This memo describes a search for the biaxial strain in the (001) plane at which BaSi (Cmcm) has a density of 4.128 g/cm³, within 0.020 g/cm³. Each run is a calculation with PBE in SIESTA. Calculations can be run only at the following settings: -3, -1.5, 0, +1.5 and +3 %.

At 0 %, the first calculation gives 4.316 g/cm³. The value so far is too high. Since stretching a crystal usually lowers its density, the next run moves to +3 %, which gives 4.117 g/cm³. That is within the accepted range of the target, so the search finishes here. Interpolation between the runs puts the exact value of 4.128 g/cm³ at about +2.83 %.